The minimum optical phonon frequency of YCuO2 (P6_3/mmc) as a function of strain along [0001] under uniaxial stress

Calculations with PBEsol, run in the unnamed code, are used to locate the strain along [0001] under uniaxial stress at which the minimum optical phonon frequency of YCuO2 (P6_3/mmc) comes to 31.07 cm⁻¹, with a tolerance of 0.60 cm⁻¹. Calculations are available at -1.6, -0.8, 0, +0.8 and +1.6 % and at no other settings.

We begin at 0 %, where the calculation yields 37.48 cm⁻¹. Too high as it stands, the result leaves open which direction to take, so a second calculation follows at +1.6 %. It yields 42.83 cm⁻¹. The linear estimate from the last two runs is about -1.92 %, and the nearest available setting, -1.6 %, yields 30.81 cm⁻¹. This lies within the tolerance of the target, and the search ends after three runs.